We search 13 crystals of two elements for a minimum direct gap of 3.15 eV, within 0.20 eV. Each candidate needs its own calculation. These use PBEsol+D3 in PySCF 2.15.1. The atomic positions and cells had already been relaxed with PBEsol. The mean atomic mass is already known for each candidate. The table lists it.

| candidate | mean atomic mass (u) |
|---|---|
| SnO2 (rutile) | 50.2 |
| CaS (rock salt) | 36.1 |
| MgO (rock salt) | 20.2 |
| CuCl (wurtzite) | 49.5 |
| MgF2 (rutile) | 20.8 |
| GeO2 (P3_221) | 34.9 |
| BaCl2 (fluorite) | 69.4 |
| Li2Te (antifluorite) | 47.2 |
| MgH2 (rutile) | 8.8 |
| GeO2 (rutile) | 34.9 |
| AlSb (zinc blende) | 74.4 |
| GaN (rock salt) | 41.9 |
| Al2Te3 (R3) | 87.4 |

For crystals of two elements, earlier results link two properties. A higher mean atomic mass mostly comes with a smaller minimum direct gap. We pick candidates with this in mind.

The first candidate is AlSb. Its minimum direct gap comes out as 1.63 eV. This is too low. So we pick a crystal with a lower mean atomic mass: SnO2, with 50.2 u. It gives 0.71 eV. With SnO2, the result moved in the wrong direction. The rule of thumb failed here. Other factors besides the mean atomic mass must matter. The search goes on. We are below the target. Next is MgO, with a lower mean atomic mass of 20.2 u. Its result is 4.47 eV. The last result is too high. We therefore try GeO2 (P3_221), whose mean atomic mass of 34.9 u is higher. This gives 3.38 eV. By a straight line through the last two results, we need a mean atomic mass of about 38.0 u. CaS has 36.1 u, the nearest value left. Its result is 3.12 eV. The value agrees with 3.15 eV within the tolerance. So this crystal is the one we wanted.